At which biaxial strain in the (0001) plane does the density of Si5Ge9 (R3m) reach 4.24 g/cm³, within 0.01 g/cm³? Answered by PBEsol calculations in Quantum ESPRESSO 7.5. Settings other than -1.6, -0.8, 0, +0.8 and +1.6 % cannot be run.

Start at 0 %, giving 4.35 g/cm³.

The value is too high. Since stretching a crystal usually lowers its density, the next setting is +0.8 %, which gives 4.29 g/cm³.

By a linear estimate the target lies at about +1.47 %. Next run at +1.6 %, the nearest setting: 4.24 g/cm³.

That meets the target of 4.24 g/cm³ within tolerance after three runs. Search complete.

The table lists each run in sequence.

\begin{tabular}{lr}
\hline
strain (\%) & density (g/cm³) \\
\hline
0 & 4.35 \\
0.8 & 4.29 \\
1.6 & 4.24 \\
\hline
\end{tabular}